The task is to find the biaxial strain in the (001) plane at which SnC (zinc blende) has a density of 6.738 g/cm³, within 0.020 g/cm³. I use PBEsol in GPAW 26.7.0 for the calculations. Runs are available at -1.5, 0, +1.5 and +3 % and at no other setting.

The first calculation is at 0 %. It gives 6.834 g/cm³.
The current result is too high. I use the fact that stretching a crystal usually lowers its density to choose the side, and run +1.5 %. The result is 6.729 g/cm³.
Close enough: the search finishes here, after two runs in total.